Searching crystals of three elements for a given maximum zone-centre phonon frequency without LO shift

Find, among 12 crystals of three elements, one with a maximum zone-centre phonon frequency without LO shift of 668 cm⁻¹ within 30 cm⁻¹. Each candidate is calculated in turn with BLYP in SIESTA.

Start from volume per atom, known for each candidate from earlier calculations.

```
candidate           volume per atom (Å³)
HfSiO4 (Cmmm)                       10.7
ZnNi3N (Pm-3m)                      11.1
HfWO4 (P4/mmm)                      10.9
Ba3MgO (Pm-3m)                      36.6
W2MoN3 (Amm2)                       10.8
Sc3SnB (Pm-3m)                      20.9
MgSiN2 (R3m)                        11.5
Sr3MgO (Pm-3m)                      30.7
Mg2FeH6 (Fm-3m)                      7.5
ZrSiO4 (Cmmm)                       10.9
LiMgP (P4/nmm)                      19.8
ScAl3C3 (P6_3/mmc)                  12.2
```

Earlier results for crystals of three elements show volume per atom and maximum zone-centre phonon frequency without LO shift mostly moving in opposite directions: a larger volume per atom, a lower maximum zone-centre phonon frequency without LO shift. The next candidate is chosen accordingly.

Calculating W2MoN3 first yields a maximum zone-centre phonon frequency without LO shift of 530 cm⁻¹.

The result is below the target, so we move to a smaller volume per atom and take Mg2FeH6, at 7.5 Å³. Result: 1936 cm⁻¹.

The last two results, on a straight line, meet the target at a volume per atom of about 10.5 Å³. Nearest among those left: HfSiO4, 10.7 Å³, giving 815 cm⁻¹.

Solution. To reach 668 cm⁻¹, the wanted crystal would need a volume per atom between 10.7 Å³ and 10.8 Å³, as follows from the results and the search rule. No untried candidate falls in this interval, and the search closes here. The closest value obtained was 530 cm⁻¹, for W2MoN3.